### Finding the share of Ti replaced by Hf at which TiN (rock salt) attains a chosen transverse speed of sound

This section concerns the share of Ti replaced by Hf needed for the transverse speed of sound of TiN (rock salt) to reach 4.97 km/s, within a tolerance of 0.10 km/s. I ran LDA calculations in VASP 6.6.1 at successive settings. Calculations can be carried out only at the following settings: 0, 25, 50, 75 and 100 %.

I began at 75 % and obtained 3.89 km/s. With the result below the target and no direction yet known, I tried 50 % next, which gave 4.31 km/s. A linear estimate from the last two runs places the target near 11 %. I therefore ran at 0 %, the closest setting available, and obtained 6.21 km/s. From a linear estimate through the last two points, the target should lie at roughly 33 %. I chose 25 % as the nearest available setting, which gave 4.99 km/s. With this value inside the tolerance, I stopped the search after four runs in total.

The table below lists all the runs described above in the order in which I carried them out.

```
share replaced (%)	transverse speed of sound (km/s)
75	3.89
50	4.31
0	6.21
25	4.99
```